Screening crystals that contain arsenic for a target transverse speed of sound

Which of 13 crystals that contain arsenic has a transverse speed of sound of 1.97 km/s within 0.05 km/s is determined by PET-OMAD-S calculations in UPET 0.3.1, one candidate at a time.

The candidates, with their known mean atomic mass:

```
candidate              mean atomic mass (u)
GaAl3As4 (R3m)                        56.29
AlGa5As6 (Cm)                         68.76
GaInBiAs (R3m)                       117.11
CaAuAs (half-Heusler)                103.99
Zn4SiSn3As8 (C2)                      77.82
In4SbAs2P (I-42m)                     95.23
Al5As2P3 (I-4m2)                      37.77
InAs (Pa-3)                           94.87
In6Sb3AsP2 (Pmm2)                     99.26
SrZn2As2 (P-3m1)                      73.64
Zn4SiPb3As8 (C2)                      94.41
Ga2In3As3P2 (R3m)                     77.06
VWAsC (R3m)                           80.43
```

In crystals that contain arsenic, earlier results link a higher mean atomic mass mostly to a lower transverse speed of sound. This trend guides which candidate comes next.

1. The first candidate is GaAl3As4, with a transverse speed of sound of 2.98 km/s.
2. Since the value exceeds the target, Zn4SiPb3As8 follows, with a higher mean atomic mass (94.41 u) and a result of 1.95 km/s.

Zn4SiPb3As8 gives 1.95 km/s and so meets the target, after two runs.